## Search over the biaxial strain in the (010) plane for a target strain normal to the plane of In2Ir (Fddd)

The biaxial strain in the (010) plane at which the strain normal to the plane of In2Ir (Fddd) reaches -0.6 %, within 0.2 %, is sought by calculations with PBE in VASP. No settings other than -1.6, -0.8, +0.8 and +1.6 % were considered in the runs.

The first calculation, at -1.6 %, results in 1.6 %. So far the value is too high. -0.8 % is tried next, since a crystal that is stretched in a plane usually gets thinner across it. It gives 0.8 %. From the last two runs, a straight line suggests about +0.60 %. The closest setting available is +0.8 %, which yields -0.7 %. The target is thus met within the tolerance after three runs.